This memo records a search for the biaxial strain in the (001) plane at which La4ZnAs4O (P-43m) reaches a density of 6.12 g/cm³, give or take 0.02 g/cm³. All runs use PBEsol in VASP. I can run the calculation at -3, -1.5, 0, +1.5 and +3 % and at no other setting.

At 0 % the result is 6.36 g/cm³. The value so far is too high. Since stretching a crystal usually lowers its density, I moved to +1.5 %, which gave 6.24 g/cm³.

A straight line through the last two runs reaches the target at about +3.0 %. The nearest available setting is +3 %, which gives 6.12 g/cm³. That meets the target within tolerance. I ended the search after three runs.